### Finding the share of W replaced by Mo that gives WSe3 (P4/ncc) the band gap I want

The question is at which share of W replaced by Mo the band gap of WSe3 (P4/ncc) reaches 0.32 eV, within 0.01 eV, and PBE+D3(BJ) calculations in the unnamed plane-wave code are used to find it. The choice is restricted to 0, 25, 50, 75 and 100 %, since those are the only settings at which runs can be made.

At 50 %, the first result is 0.28 eV. That is lower than wanted. To find out in which direction to move, a second run was done at 25 %, with the result 0.29 eV.

The change was in the right direction, though not enough of it, so the next run continues to 0 %. The result is 0.32 eV. That falls within the tolerance, so no further runs are needed.

The table below lists every run from the steps above, in the order they were carried out.

| share replaced (%) | band gap (eV) |
|---|---|
| 50 | 0.28 |
| 25 | 0.29 |
| 0 | 0.32 |